Which of 9 crystals that contain niobium reaches a refractive index of 2.187, within 0.010? Candidates are calculated one after another with r2SCAN in the unnamed code. The candidates and their band gaps, from earlier calculations:

| candidate | structure | band gap (eV) |
|---|---|---|
| LiNbO3 | P4mm | 2.44 |
| KNbO3 | P4mm | 2.00 |
| RbNbO3 | P4mm | 2.10 |
| NaNbO3 | P4mm | 2.18 |
| CsNbO3 | P4mm | 2.06 |
| TaNbAg2O6 | R-3 | 1.89 |
| La3NbO7 | Pnma | 3.46 |
| NbAlO4 | C2/m | 4.04 |
| Sc2NbSbO8 | Cm | 3.79 |

Earlier results for crystals that contain niobium show that those with a larger band gap mostly have a lower refractive index. This guides the choice of the next candidate. Starting with LiNbO3, the calculated refractive index is 2.064. TaNbAg2O6 follows, chosen for its smaller band gap of 1.89 eV. Result: 2.548. A straight-line estimate gives a band gap of about 2.30 eV. Of the remaining candidates, NaNbO3 at 2.18 eV is nearest. Result: 2.188. This is close enough to 2.187. The crystal sought has been found after three runs.